The task is to find, among 12 crystals that contain gallium, a crystal whose band gap is 1.406 eV to within 0.100 eV. Each candidate is calculated in turn with revPBE+D3, using SIESTA 5.4.2.

Earlier calculations already give the formation energy for each candidate, as listed in the following table.

\begin{tabular}{lr}
\hline
candidate & formation energy (eV/atom) \\
\hline
Ga2O3 (C2/m) & -1.82 \\
GaIn3Sb4 (P-43m) & -0.15 \\
Ga4GeO8 (C2/m) & -1.81 \\
AlGa3O6 (Cm) & -2.11 \\
Ga4AsP3 (P-43m) & -0.44 \\
GaS (P-6m2) & -0.80 \\
Ga4SbP3 (P-43m) & -0.34 \\
GaIn2As3 (I-4m2) & -0.30 \\
AlGaO3 (C2/m) & -2.41 \\
GaIn2Sb3 (I-4m2) & -0.15 \\
GaIn3As4 (P-43m) & -0.29 \\
GaSe (P-6m2) & -0.65 \\
\hline
\end{tabular}

The choice of candidates is guided by earlier results for crystals that contain gallium, in which a higher formation energy mostly comes with a smaller band gap. Our first choice is GaIn3Sb4. Its band gap is 0.000 eV. Because the value is below the target, we look for a lower formation energy and take GaS (-0.80 eV/atom). Its result is 1.474 eV. That makes this crystal the one sought, and no further candidates need to be checked.